Pressure needed to reach a target basal-plane product of resistivity and mean free path for PdTe2 (CdI2 type)

At which pressure does the basal-plane product of resistivity and mean free path of PdTe2 (CdI2 type) reach 11.902 ×10⁻¹⁶ Ω m², within 0.005 ×10⁻¹⁶ Ω m²? Calculations with PBEsol in the unnamed plane-wave code answer this. At settings other than 0, 1, 2 and 3 GPa, no runs can be done.

At 0 GPa, the first run gives 12.515 ×10⁻¹⁶ Ω m².

Too high: that was the outcome of the first run, made at the end of the available range. With the search now confined to one side, 1 GPa is tried next and gives 11.951 ×10⁻¹⁶ Ω m².

Moving further in the same direction, a run at 2 GPa yields 11.919 ×10⁻¹⁶ Ω m².

From the last two results, a straight line suggests roughly 2.5 GPa. The nearest choice is 3 GPa, which gives 11.893 ×10⁻¹⁶ Ω m².

No setting meets the tolerance. The neighbouring settings 2 GPa and 3 GPa bracket the target of 11.902 ×10⁻¹⁶ Ω m², but neither result lies close enough. Closest is 3 GPa, at 11.893 ×10⁻¹⁶ Ω m². A straight line between the two results reaches the target at about 2.7 GPa.